On the biaxial strain in the (0001) plane needed for a given volume per atom in NbSiC2 (P3m1)

The question here is the biaxial strain in the (0001) plane at which NbSiC2 (P3m1) attains a volume per atom of 12.51 Å³, within 0.04 Å³, and it is answered by calculations with PBE in GPAW. Runs could be performed at -2, -1, 0, +1 and +2 % and at no other settings.

A first calculation at 0 % gives 12.34 Å³. The value so far was too low. Since stretching a crystal usually gives it more volume, the next run moved to +1 %, which gave 12.52 Å³. Since this is within the tolerance of the target value, the search was complete after two runs.